### Screening crystals that contain rhodium for a given maximum zone-centre phonon frequency without LO shift

Aim: among 10 crystals that contain rhodium, find one with a maximum zone-centre phonon frequency without LO shift of 387.27 cm⁻¹ (tolerance 8.00 cm⁻¹). Each candidate is calculated in turn with PET-MAD-S 1.6, using UPET.

The mean atomic mass of each candidate is already known:

| candidate | structure | mean atomic mass (u) |
|---|---|---|
| Ta6PtRh | P4/mmm | 173 |
| Cu2AgRh | Heusler | 84 |
| Rb2LiRhF6 | P-3m1 | 39 |
| RhRu3 | Cu3Au type | 102 |
| Al2PtRh | P4/mmm | 88 |
| Rh2IrSn | I4/mmm | 129 |
| Al3Rh | Cu3Au type | 46 |
| PtRhMo2 | P4mm | 122 |
| BaRh2AsP | I4mm | 90 |
| PtRh | R-3m | 149 |

Earlier results for crystals that contain rhodium show that those with a higher mean atomic mass mostly have a lower maximum zone-centre phonon frequency without LO shift. Used this to choose the next candidate.

The first crystal calculated is Cu2AgRh, giving 208.74 cm⁻¹. That is below the target. Moved to a lower mean atomic mass with Rb2LiRhF6, at 39 u. Result: 564.16 cm⁻¹. Linear estimate from the last two results: target near a mean atomic mass of 61 u. Closest remaining candidate is Al3Rh (46 u). Result: 392.11 cm⁻¹. Match found: this is the crystal that was looked for. Search closed.